# Finding the biaxial strain in the (0001) plane that gives CdHgS2 (P3m1) a chosen maximum zone-centre phonon frequency without LO shift

Which biaxial strain in the (0001) plane gives CdHgS2 (P3m1) a maximum zone-centre phonon frequency without LO shift of 374.49 cm⁻¹, to within 0.60 cm⁻¹? Stillinger-Weber runs in LAMMPS settle this. Runs are possible only at the following settings: -0.75, 0, +0.75 and +1.5 %.

The search starts at 0 %, which gives 370.43 cm⁻¹. Too low. With one run the direction is unknown, so a second run is made at +1.5 %. It gives 362.97 cm⁻¹. The last two runs give a linear estimate of about −0.82 %. At −0.75 %, the nearest available setting, the result is 374.09 cm⁻¹. The target 374.49 cm⁻¹ is met within the tolerance, and the search ends.